The target is a volume per atom of 14.147 Å³ for TiCu (P4/nmm), with a tolerance of 0.020 Å³. The biaxial strain in the (001) plane is varied between runs, each calculated with PET-OMAD-S in UPET 0.3.1. At settings other than 0, +0.75, +1.5 and +2.25 %, no runs could be done.

The calculation at 0 % serves as a starting point and gives 13.817 Å³.
It is known that stretching a crystal usually gives it more volume. With the current value too low, the search therefore moves to +1.5 %, where the result is 14.039 Å³.
By a linear estimate based on the last two runs, the target lies at about +2.23 %. The next run is therefore at +2.25 %, with the result 14.159 Å³.
Since this value satisfies the tolerance, the search terminates after three runs.